Finding the thickness of a hydrogen-capped film with (110) faces that gives SnC (zinc blende) its wanted ionisation energy

At which thickness of a hydrogen-capped film with (110) faces does the ionisation energy of SnC (zinc blende) reach 5.187 eV, within 0.030 eV? Calculations with HSE06+D3(BJ) in VASP 6.6.1 answer this. We use crystal structures that PBEsol relaxed beforehand. The available runs use 3.6, 5.3, 7.1 and 8.9 Å, and nothing lies in between.

The first run, at 8.9 Å, gives 5.007 eV. The search starts at the end of the available range, but the value there is too low. As a result, every remaining candidate lies on one side, and 7.1 Å comes next. It yields 5.078 eV. The direction is right, the step too small. At 5.3 Å, further along, we obtain 5.200 eV. The search ends here, since the result matches 5.187 eV within the tolerance.